At which pressure does the elastic constant C12 of TaC (rock salt) reach 135.9 GPa, within 0.5 GPa? We answer this with calculations using PET-OMAD-S in UPET. The calculations can be done only at 0, 2, 4, 6 and 8 GPa.

The first setting tried is 0 GPa. It yields 129.3 GPa.
The first run used the setting at one end of the range, and its result was too low. Only settings on one side of it are left. The next run uses 2 GPa. It gives 132.7 GPa.
Draw a straight line through the last two results. It meets the target near 3.9 GPa. The closest setting we can use is 4 GPa, which gives 135.6 GPa.
The value lies within the tolerance. We stop after three runs.